Searching crystals that contain bismuth for a chosen minimum direct gap

Out of 10 crystals that contain bismuth, which one comes to a minimum direct gap of 0.750 eV, within 0.030 eV? We check the candidates one after another with HSE03 in the unnamed code. The crystal structures were relaxed beforehand with PBE+D3(BJ), a different method from the one used for these values. What we already know is the mean atomic mass of each crystal:

| candidate | mean atomic mass (u) |
|---|---|
| BiSbTe3 (R3m) | 142.7 |
| Bi3SbTe3Se3 (Pm) | 136.8 |
| Bi3SbTe3Se3 (R3m) | 136.8 |
| LaBiSe2O (P4/nmm) | 104.4 |
| CaBiS2F (P4/nmm) | 66.4 |
| BiSb3Te2Se3S (Cm) | 109.8 |
| LaBiS2O (P4/nmm) | 85.6 |
| Bi4S3O3 (C2) | 98.0 |
| Sc2Bi2Te3Se3 (Cm) | 112.8 |
| Bi4Se3O3 (C2) | 112.1 |

Past results for crystals that contain bismuth point the way, since a higher mean atomic mass in these crystals has mostly come with a smaller minimum direct gap.

Bi3SbTe3Se3 (R3m) goes first, and its minimum direct gap comes out at 0.386 eV. Since the value falls short, we look for a lower mean atomic mass and choose Sc2Bi2Te3Se3, with 112.8 u. Its result is 0.756 eV. So this is the crystal we set out to find, and it took two runs to get there.